The question is at which share of In replaced by Al the lattice parameter c of In3AsP2 (Cm) reaches 6.91 Å, within 0.03 Å. It is answered by calculations with PBE in VASP. At settings other than 0, 33.3, 66.7, 83.3 and 100 %, no runs could be done.

The calculation at 33.3 % serves as a starting point and gives 7.20 Å. The result exceeds the target, and one run alone does not show which way the setting should change. A second run at 83.3 % gives 6.92 Å. Since this value satisfies the tolerance, the search terminates after two runs.